Zr2Ti2MoC5 (R3m): adjusting biaxial strain in the (0001) plane to reach a chosen mean nearest-neighbour distance

Goal: find the biaxial strain in the (0001) plane at which the mean nearest-neighbour distance of Zr2Ti2MoC5 (R3m) reaches 2.2345 Å, within 0.0020 Å. We run PBEsol calculations in Quantum ESPRESSO. The only settings we can calculate are -1.5, 0, +1.5 and +3 %.

We start at 0 % and get 2.2033 Å.
The value so far is too low. Since stretching a crystal usually moves its atoms apart, the next run moves to +3 %, which gives 2.2339 Å.
That is within the tolerance. The search takes two runs in total.